## Search over share of Se replaced by S for a target band gap of WMoSe4 (single layer)

It is to be determined at which share of Se replaced by S the band gap of WMoSe4 (single layer) is 1.713 eV, with a tolerance of 0.010 eV. PBE calculations in Quantum ESPRESSO 7.5 are used for this. For this question, results can be obtained at 0, 25, 50, 75 and 100 % only.

A first run was made at 50 %, giving 1.579 eV. The result is too low. Since one run does not show which way to go, a second run was made at 100 %, giving 1.715 eV. The result lies within the tolerance of the target, and no further runs are made. In total, two runs were required. Interpolation between the runs places the exact value of 1.713 eV at about 99.3 %.